From a set of 13 crystals that contain platinum, a crystal with a maximum zone-centre phonon frequency without LO shift of 157 cm⁻¹, within 20 cm⁻¹, is to be found by successive MACE-MPA-0 calculations with MACE 0.3.16. The following table lists the candidates together with their mean nearest-neighbour distance, taken from earlier calculations.

| candidate | structure | mean nearest-neighbour distance (Å) |
|---|---|---|
| ScPt | CsCl type | 2.8540 |
| Co3Pt2W5 | P4/mmm | 2.6429 |
| Fe2NiPt | I4/mmm | 2.6259 |
| TiPt4Si3 | Pm | 2.4389 |
| CoPt5Si2Ge | Pm | 2.4000 |
| VPdPt2Si2Ge2 | Pm | 2.4769 |
| NiPtSe2 | P-3m1 | 2.5972 |
| La2PtSiO6 | R-3 | 1.9861 |
| MnFe4Pd2Pt | Pmmm | 2.6633 |
| Co2PdPt | P2_1/m | 2.5819 |
| Hf4NiPt3Ge4 | R3m | 2.6008 |
| CaPt3O6 | Cmmm | 2.0547 |
| AgPt2IrMo4 | Pmm2 | 2.7321 |

Candidates are selected on the basis that, for crystals that contain platinum, earlier results mostly link a larger mean nearest-neighbour distance with a lower maximum zone-centre phonon frequency without LO shift.

The first candidate, VPdPt2Si2Ge2, yields a maximum zone-centre phonon frequency without LO shift of 320 cm⁻¹.

As the result is too high, AgPt2IrMo4 is calculated next, its mean nearest-neighbour distance of 2.7321 Å being larger. It yields 216 cm⁻¹.

The result lies above the target, and the next candidate is therefore ScPt, whose mean nearest-neighbour distance is larger at 2.8540 Å. A value of 147 cm⁻¹ is obtained.

With this value, the target of 157 cm⁻¹ is reached, and this crystal was taken as the answer after three runs.